The aim was to find, among 10 films that contain cadmium, one whose electron affinity is 4.0 eV to within 0.1 eV, calculating candidates one after another with r2SCAN in VASP. Before the calculations, the structures were relaxed with a different method, PBEsol. For each candidate the band gap is already known from earlier calculations:

| candidate | crystal structure | film | band gap (eV) |
|---|---|---|---|
| CaCdTe2(110) | – | 9 Å, Cd at the surface | 0.4 |
| Rb2CdCl4(100) | I4/mmm | 5.2 Å | 4.3 |
| Zn2CdHgS4(010) | Cm | 7.9 Å | 2.2 |
| CdHg2Te2S(010) | – | 14 Å, S at the surface | 0.4 |
| MgCdS2(110) | P4/mmm | 15.9 Å | 0.8 |
| MgCdTe2(110) | I-42d | 11.4 Å | 2.4 |
| CaCd2As2(11-20) | P-3m1 | 8.7 Å | 0.8 |
| CdCu2GeSe4(100) | I-42m | 11.5 Å | 1.0 |
| Cd2SnO4(010) | Pbam | 14.9 Å | 1.0 |
| MgCdSe2(11-20) | R3m | 8.5 Å | 2.5 |

The choice is guided by earlier results for films that contain cadmium, in which a larger band gap mostly came with a smaller electron affinity.

Starting with MgCdS2(110), we obtain 4.2 eV.

The value is above the target, and the next candidate therefore has a larger band gap. For CdCu2GeSe4(100), with 1.0 eV, the result is 4.9 eV.

Against the rule of thumb, CdCu2GeSe4(100) took the value further from the target, which shows that the band gap alone does not decide the outcome. The search went on. Since the result is too high, we chose MgCdTe2(110), whose band gap is larger at 2.4 eV, and obtained 3.4 eV.

Joining the last two results by a straight line suggests a band gap of roughly 1.8 eV. The closest remaining candidate is Zn2CdHgS4(010), at 2.2 eV, which yields 4.0 eV.

This is within the tolerance, so the crystal sought has been found after four runs.